The question here is at which pressure the lattice parameter b of Sr2Ti2Se3O3 (Cmmm) reaches 9.23 Å, within 0.01 Å. Calculations with PET-MAD-S 1.6 in UPET 0.3.1 answer it. Keep in mind that we can only run the calculations at 0, 1.5, 3, 4.5 and 6 GPa, so the answer has to be one of those settings.

The first run, at 0 GPa, gives 9.40 Å.
The current result is too high, and pressure usually shortens the lattice parameters. Putting those two together, the next setting to try was 3 GPa. It gave 9.31 Å.
A straight line through the last two runs reaches the target at about 5.7 GPa. The nearest setting available is 6 GPa, which gives 9.23 Å.
This is close enough to the target of 9.23 Å, and the search ends after three runs.

Below are all the runs described above, listed in the order I made them.

```
pressure (GPa)  b (Å)
0                9.40
3                9.31
6                9.23
```